The lattice parameter c of Al3GaAs3P (Pm) as a function of share of As replaced by Sb

For Al3GaAs3P (Pm), we search for the share of As replaced by Sb that gives a lattice parameter c of 7.32 Å within 0.02 Å. The runs use r2SCAN in the unnamed code. Calculations are available only at 0, 33.3, 66.7 and 100 %.

A first run at 66.7 % yields 7.17 Å. Too low so far. With one run, the way is unclear. We test 33.3 %, which gives 7.03 Å. This step went in the wrong direction. At 100 %, on the other side, the result is 7.32 Å. The tolerance is met, and the search ends here.